# Searching among crystals that contain hafnium for a crystal with a chosen formation energy

The aim is to find which of 17 crystals that contain hafnium has a formation energy of -3.10 eV/atom, within 0.10 eV/atom, calculating one candidate at a time with MACE-MPA-0 in MACE 0.3.16. Earlier calculations already provide mean nearest-neighbour distance for all candidates, summarised in this table.

\begin{tabular}{lrr}
\hline
candidate & structure & mean nearest-neighbour distance (Å) \\
\hline
HfCoSiGe & Pm & 2.4015 \\
HfTiSi4 & F222 & 2.6012 \\
Zr3HfO8 & P2 & 2.0619 \\
SrHf2PbO6 & Amm2 & 2.1747 \\
ZrHf2Ti2N5 & Imm2 & 2.2053 \\
HfW2CN2 & P-3m1 & 2.1877 \\
ZrHfO4 & P2\_1/c & 2.1010 \\
Ca4Zr3HfS12 & Pm & 2.5875 \\
Hf3Rh3Si2Ge & P-6 & 2.5909 \\
Ba2SrHfTi2O9 & Cmmm & 2.1658 \\
HfSi3O8 & P-4 & 1.6578 \\
Zr5HfN6 & C2/m & 2.2767 \\
HfIr3 & Cu3Au type & 2.8089 \\
HfTiNi2Si4 & Pm & 2.4221 \\
Hf5C4N & R-3m & 2.2869 \\
Zr2HfMoC2N2 & Pm & 2.2418 \\
HfMo3N4 & I4/mmm & 2.2020 \\
\hline
\end{tabular}

Earlier results for crystals that contain hafnium show that those with a larger mean nearest-neighbour distance mostly have a higher formation energy. This guides the choice among the candidates.

A first calculation on HfTiNi2Si4 yields -0.42 eV/atom.

Since the result is too high, HfSi3O8 is chosen next for its smaller mean nearest-neighbour distance of 1.6578 Å, and it gives -3.06 eV/atom.

The search is complete after two runs, since this crystal meets the target.